One candidate at a time, the maximum atomic spin moment of 12 crystals of space group F-43m is calculated with PBE in CP2K until one lies within 0.10 μB of 0.42 μB. Structures used here come from an earlier relaxation with PBEsol. For each candidate, the density of states near the Fermi level is already known from earlier calculations:

```
candidate  DOS within 0.2 eV of the Fermi level (states/eV per atom)
ScHfFe4                                                          0.6
NbFeCoSi                                                         0.3
YHfFe4                                                           0.6
NbCo4W                                                           1.6
MnAgPtPb                                                         0.4
KLiMoCl6                                                         0.5
MnInNiPt                                                         0.6
MnGaAgPt                                                         0.4
ScHfMn4                                                          1.1
YZrFe4                                                           0.6
MnAgPtGe                                                         0.3
MnNiAgGe                                                         0.4
```

Guiding the choice is a trend seen in earlier results for crystals of space group F-43m, where a higher density of states near the Fermi level mostly goes with a smaller maximum atomic spin moment. For ScHfFe4, the first candidate, the maximum atomic spin moment comes out as 1.92 μB. This is too high, so a crystal with a higher density of states near the Fermi level is next: ScHfMn4, with 1.1 states/eV per atom. It gives 0.70 μB. Since the result is above the target, the next candidate has a higher density of states near the Fermi level. The choice is NbCo4W (1.6 states/eV per atom), which gives 0.43 μB. Its value matches the target of 0.42 μB within the tolerance, so the search ends here.